CaIn2Si2 (P4mm): vary biaxial strain in the (001) plane until the density is 3.74 g/cm³ (tolerance 0.01 g/cm³). Calculated with PET-MAD-S 1.6 using UPET 0.3.1. Runs are available only at -1, 0, +1 and +2 %.

At 0 %: 3.84 g/cm³. The result is too high, and stretching a crystal usually lowers its density. That points to +2 %, which was run next and gives 3.74 g/cm³. This is within the tolerance around the target of 3.74 g/cm³, so the search ends here after two runs.